We have 11 films with (010) faces that contain phosphorus, and we want to find one with an electron affinity of 4.601 eV, within 0.040 eV. The electron affinity is calculated with HSE06@PBE in GPAW 26.7.0, one candidate at a time. The crystal structures used here were relaxed beforehand with a different method, PBEsol. Earlier calculations give us the band gap of every candidate. These values are collected in the following table.

| candidate | crystal structure | film | band gap (eV) |
|---|---|---|---|
| Mg2Be4P3N(010) | Cm | 5.3 Å | 1.48 |
| AlGaAsP(010) | Pmc2_1 | 13.6 Å | 1.70 |
| GaIn2P3(010) | Imm2 | 12.1 Å | 1.87 |
| Ga4Sb2AsP(010) | Cm | 6.2 Å | 0.58 |
| GaInAsP(010) | Pm | 10.2 Å | 1.57 |
| MgSiP2(010) | Pna2_1 | 12.1 Å | 2.43 |
| Al5InAs3P3(010) | Cm | 6.0 Å | 1.01 |
| Al2InAsP2(010) | Imm2 | 12.0 Å | 1.42 |
| AlGa2In3As3P3(010) | Cm | 6.1 Å | 1.00 |
| AlGaInP3(010) | Cm | 3.9 Å | 2.72 |
| Al2GaAsP2(010) | – | 12 Å, As at the surface | 1.77 |

When we choose among the candidates, a pattern from earlier results helps. In films with (010) faces that contain phosphorus, those with a larger band gap mostly have a smaller electron affinity.

Our first choice is GaInAsP(010), and the calculation gives 3.873 eV.

Since the value is too low, a crystal with a smaller band gap is chosen next. This is Ga4Sb2AsP(010), with 0.58 eV, and it gives 4.595 eV.

Because this result is within the tolerance, this crystal is the one we were looking for.